On the pressure required for a given volume per atom in NbWAsP3 (Cm)

The question addressed here is what pressure gives NbWAsP3 (Cm) a volume per atom of 15.06 Å³, allowing a deviation of 0.06 Å³. It is answered by calculations with PBEsol in VASP. The available settings are limited to 0, 4, 8 and 16 GPa.

The value obtained at 16 GPa, the starting point, is 14.35 Å³. The result up to this point is too low. Given that pressure lowers the volume per atom, the setting 8 GPa is taken next, and it gives 14.88 Å³. A straight line through the last two runs reaches the target at about 5.3 GPa. The nearest available setting, 4 GPa, gives 15.18 Å³. Between the adjacent settings 4 GPa and 8 GPa, the results bracket the target of 15.06 Å³, yet both lie outside the tolerance. The best available choice is therefore 4 GPa, which gives 15.18 Å³. By linear interpolation, the target corresponds to about 5.6 GPa.